We want the mean nearest-neighbour distance of Pt7Si4 (Imm2) to be 2.4437 Å, within 0.0005 Å. The question is which biaxial strain in the (100) plane gives this. Calculations with PET-OMat-S in UPET answer it. The runs can be done at -0.5, 0, +0.5 and +1 %. No other settings are possible.

We start at 0 %. The result is 2.4472 Å. We have a value that is too high. It is known that stretching a crystal usually moves its atoms apart. This points to -0.5 % as the next setting. That run gives 2.4440 Å. This meets the target of 2.4437 Å within the tolerance. The search took two runs.